### Screening crystals of space group C2/c that contain oxygen for a chosen band gap

I go through 10 crystals of space group C2/c that contain oxygen one by one, calculating the band gap with r2SCAN in VASP, until one is within 0.20 eV of 6.15 eV. Before these calculations I had relaxed all crystal structures with PBE. The mean atomic mass of each candidate, known before the search:

| candidate | mean atomic mass (u) |
|---|---|
| NaAlSi2O6 | 20.2 |
| ZnH2SeO5 | 25.2 |
| GaAuO3 | 62.9 |
| CO2 | 14.7 |
| LiAuO2 | 59.0 |
| NaSbO2 | 44.2 |
| AgAsO3 | 46.2 |
| Nb2O5 | 38.0 |
| SiO2 | 20.0 |
| YTaO4 | 55.6 |

My choice follows earlier results for crystals of space group C2/c that contain oxygen, in which a higher mean atomic mass mostly came with a smaller band gap.

1. Run 1 is GaAuO3, giving 1.55 eV.
2. That is below the target. I move to a lower mean atomic mass and take ZnH2SeO5 (25.2 u), which gives 3.28 eV.
3. Below target, so I go to CO2, with a lower mean atomic mass of 14.7 u, and get 7.61 eV.
4. Drawing a straight line through the last two points, I expect the target near a mean atomic mass of 18.2 u. I take SiO2 (20.0 u) and get 6.21 eV.

This crystal meets the target of 6.15 eV, and the search is over.